This search determines the biaxial strain in the (0001) plane that gives SiGe3O8 (R-3) a mean nearest-neighbour distance of 1.876 Å within 0.004 Å. Each run is a rigid-ion Morse calculation in LAMMPS 22 Jul 2025. The available settings are limited to -2.4, -1.2, 0, +1.2 and +2.4 %.

At 0 %, the first calculation gives 1.884 Å. The next run uses -1.2 % and gives 1.865 Å. It was chosen because the value so far is too high and stretching a crystal usually moves its atoms apart. The target of 1.876 Å lies between the results for the neighbouring settings -1.2 % and 0 %. Neither result is within the tolerance, so the search ends without a match. The closest is 0 % at 1.884 Å, and linear interpolation places the target near -0.5 %.